The target is an in-plane stress of -1.27 GPa for SiGeSn (Imm2), with a tolerance of 0.10 GPa. The biaxial strain in the (100) plane is varied, and each setting is calculated with GFN1-xTB in tblite. Only the values -1.6, -0.8, +0.8 and +1.6 % can be sampled in the calculations.

The search begins at +0.8 %, which gives 0.85 GPa. The last value was too high. It is known that more stretching needs more tensile stress. This points to -1.6 % as the next setting. The run gave -1.60 GPa. The results at -1.6 % and +0.8 % bracket the target. A run at -0.8 %, between them, gives -0.86 GPa. The search stops here with no result within the tolerance. The neighbouring settings -1.6 % and -0.8 % bracket the target of -1.27 GPa. The closer one is -1.6 %, at -1.60 GPa. A linear estimate between them puts the target at about -1.24 %.